**Tuning the minimum direct gap of GaP (wurtzite) by strain along [0001] under uniaxial stress**

We determine the strain along [0001] under uniaxial stress at which the minimum direct gap of GaP (wurtzite) reaches 1.90 eV, within 0.01 eV, using HSE06@PBE calculations in GPAW 26.7.0. Structural relaxation had been carried out with PBEsol before the present calculations. Calculations are available only at -2.4, -1.6, -0.8 and 0 %.

At 0 %, the first calculation yields 2.16 eV. At the extreme setting the first result was too high, which leaves settings on one side only. The next run, at −1.6 %, gave 2.00 eV. A straight line through the two most recent points meets the target near −2.60 %. The run at −2.4 %, the nearest possible setting, yields 1.90 eV. The value of 1.90 eV at −2.4 % meets the target. In total, three runs were needed.